At which share of Si replaced by Ge does the lattice parameter c of PtSi (Pnma) reach 5.95 Å, within 0.01 Å? We answer this with a series of PET-OMat-S calculations in UPET 0.3.1. Runs were possible at 0, 25, 50, 75 and 100 % and at no other settings, which limits the question to these points.

A first calculation at 100 % gives 6.17 Å. With the first run at a limit of the range and its value too high, the search could move in one direction only. It turned next to 75 %, and the result was 6.12 Å.

Continuing in the same direction, a run at 50 % gives 6.07 Å, since the last step had not gone far enough. Since the last change was in the right direction but too small, we go further to 0 % and obtain 5.95 Å. That is close enough to the target of 5.95 Å, and the search is complete after four runs.